It was to be found at which biaxial strain in the (001) plane the in-plane stress of WMo (Cmme) comes to −6.18 GPa, within 1.00 GPa. For this, calculations were run with LDA in SIESTA. The settings at which runs are possible are limited to -1.6, -0.8, +0.8 and +1.6 %.

First, a run at +0.8 % was made, giving 4.02 GPa. The run so far gave a value that is too high, and more stretching needs more tensile stress. This points towards −1.6 %, which was run next and gave −9.25 GPa. The last two runs, joined by a straight line, reach the target at about −1.04 %. The run at −0.8 %, the nearest available setting, gave −4.37 GPa. No setting was found that meets the tolerance. The target of −6.18 GPa lies between the results for the neighbouring settings −1.6 % and −0.8 %, but neither is close enough. The closest is −0.8 %, with −4.37 GPa. A straight line between the two results reaches the target at about −1.10 %.